The question is which of 12 crystals of three elements has a maximum zone-centre phonon frequency without LO shift of 232 cm⁻¹, within 20 cm⁻¹. The maximum zone-centre phonon frequency without LO shift is calculated with PET-OMat-S in UPET, one candidate at a time.

The following table gives, for each candidate, the bulk modulus obtained in earlier calculations.

| candidate | bulk modulus (GPa) |
|---|---|
| Ti2VPt (Heusler) | 154.67 |
| NbAlC2 (P4/mmm) | 242.21 |
| BaGa4Au3 (P4/mmm) | 60.89 |
| ZrCoH2 (Cmmm) | 153.14 |
| KNaTe (P4/nmm) | 16.29 |
| ZnMo3N (Pm-3m) | 237.89 |
| Mg10InPb (P-62m) | 33.97 |
| ZrMoN2 (P-6) | 261.71 |
| Ti3TaC4 (P-43m) | 167.40 |
| Hf3Ti2N5 (Immm) | 252.89 |
| MnPdSi (P-62m) | 141.09 |
| TaAlRu2 (P4/mmm) | 219.44 |

Among crystals of three elements, a higher bulk modulus has generally gone together with a higher maximum zone-centre phonon frequency without LO shift in earlier results, which helps to decide which candidate to try.

1. First to be calculated is Ti3TaC4, which comes out at 746 cm⁻¹.
2. As the result is too high, the search moves to a lower bulk modulus and takes Mg10InPb (33.97 GPa), which comes out at 219 cm⁻¹.

With this the result falls inside the tolerance, which identifies the crystal that was looked for.